**Finding the biaxial strain in the (110) plane that gives ZnCd6S7 (I-4m2) a chosen density**

For ZnCd6S7 (I-4m2), the density should reach 4.98 g/cm³, within 0.01 g/cm³. The biaxial strain in the (110) plane needed is found with LDA in VASP 6.6.1. The choice is limited to -3, -2, -1 and 0 %, since runs are possible only there.

The first result, at 0 %, is 4.93 g/cm³. -2 % comes next and gives 4.98 g/cm³. It was chosen because the value so far is too low and stretching a crystal usually lowers its density. The result is within the tolerance, and no further run is needed.